### Finding the biaxial strain in the (0001) plane that gives AlN (wurtzite) a chosen band gap

We ask at which biaxial strain in the (0001) plane the band gap of AlN (wurtzite) reaches 5.85 eV, within 0.02 eV, and answer with G0W0@PBE calculations in ABINIT. All structures here are relaxed beforehand with PBE. Runs are available at -1.5, -1, -0.5 and 0 % and at no other setting, so the answer must be one of these.

At 0 %, our first run yields 5.50 eV. Our first choice is the setting at one end of the range, and the result is too low. Only one side is left to search. We continue with −0.5 %, which gives 5.61 eV. We fit a straight line to the last two runs and read off about −1.59 %. The run at −1.5 %, nearest to that, gives 5.84 eV. We are now within the tolerance, so no further run is needed. The search takes three runs in total.